Here 16 crystals of the NiAs type are screened for a transverse speed of sound of 1.917 km/s, with a tolerance of 0.100 km/s, by calculating one candidate after the other with PBEsol in Quantum ESPRESSO 7.5.

The candidates and their mean nearest-neighbour distances, as obtained in earlier calculations, are as follows:

| candidate | mean nearest-neighbour distance (Å) |
|---|---|
| AlN | 2.0376 |
| NbP | 2.5145 |
| AuSn | 2.8133 |
| NiAs | 2.4231 |
| AlRh | 2.5592 |
| RhTe | 2.7099 |
| MoP | 2.4400 |
| PdTe | 2.7918 |
| NiSb | 2.5655 |
| CoBi | 2.6383 |
| TiS | 2.4480 |
| MgSe | 2.7285 |
| PtSn | 2.7291 |
| NbC | 2.2230 |
| VP | 2.3688 |
| PdSb | 2.7425 |

Earlier results for crystals of the NiAs type show that those with a larger mean nearest-neighbour distance mostly have a lower transverse speed of sound, which helps guide the choice of the next candidate.

Starting with MoP, the calculation gives 4.583 km/s.

As the result lies above the target, the search continues with PdTe, where the mean nearest-neighbour distance is larger at 2.7918 Å, and obtains 1.619 km/s.

From a straight line through the last two points, the target should lie at a mean nearest-neighbour distance of around 2.7564 Å. PdSb, at 2.7425 Å, is the closest of those left and gives 1.909 km/s.

This crystal fits the requirement, so no further candidates need to be checked.